## Searching crystals of space group P3m1 for a target band gap

The question is which of 17 crystals of space group P3m1 has a band gap of 2.3 eV, within 0.1 eV. The band gap is calculated with MS2 in GPAW 26.7.0, one candidate at a time. The crystal structures were relaxed with PBEsol before these calculations.

Each candidate has a known mean atomic mass. These values are listed here.

| candidate | mean atomic mass (u) |
|---|---|
| GaAlN2 | 31 |
| GeSn | 96 |
| ScAl4InN6 | 29 |
| Zn5HgS6 | 60 |
| Si3GeC4 | 26 |
| Al3AsP2 | 36 |
| ScAlInN3 | 38 |
| Si3Sn3C2 | 58 |
| Si6Ge5Sn | 54 |
| AlIn3As4 | 84 |
| GaInSbAs | 95 |
| ZnSiP2 | 39 |
| NiAuPdSn | 120 |
| AlIn3Bi4 | 151 |
| In2BP3 | 56 |
| Ti2W3CN4 | 72 |
| NaLiSe2 | 47 |

Among crystals of space group P3m1, a higher mean atomic mass usually goes with a smaller band gap. The search uses this to pick the next candidate.

1. The first crystal tried is ZnSiP2, with a band gap of 0.0 eV.
2. The value is too low. The next crystal, ScAl4InN6, has a lower mean atomic mass of 29 u. The result is 1.8 eV.
3. The linear estimate for the mean atomic mass is about 26 u. Of the remaining crystals, Si3GeC4 is closest, at 26 u. The value is 2.2 eV.

The result is within the tolerance of the target. This crystal is the answer, found after three runs.